A search was made among 11 crystals of space group P3m1 for a mean nearest-neighbour distance of 2.3703 Å, within 0.0300 Å, with each candidate calculated in turn using revTPSS in VASP.

The candidates are listed below together with their mean atomic mass, which was known in advance.

| candidate | mean atomic mass (u) |
|---|---|
| TaWMoP3 | 92.3 |
| ScAlN2 | 25.0 |
| MnZnTeSe | 81.7 |
| Si3Sn | 50.7 |
| CsLiSO | 47.0 |
| Si2GeC3 | 27.5 |
| In2AsP | 83.9 |
| ScAl2N3 | 23.5 |
| ZrTaC | 94.7 |
| GaAlAs2 | 61.6 |
| Ni6Pt2Si3Ge | 74.9 |

Earlier work on crystals of space group P3m1 had shown a general tendency for a higher mean atomic mass to accompany a larger mean nearest-neighbour distance, and the search followed this tendency.

Starting with Si2GeC3, the calculation gave 1.8919 Å.

The value lay below the target, so the search moved to a higher mean atomic mass. For Ni6Pt2Si3Ge, with 74.9 u, the calculation gave 2.3760 Å.

This crystal satisfied the requirement of 2.3703 Å, and the search closed after two runs.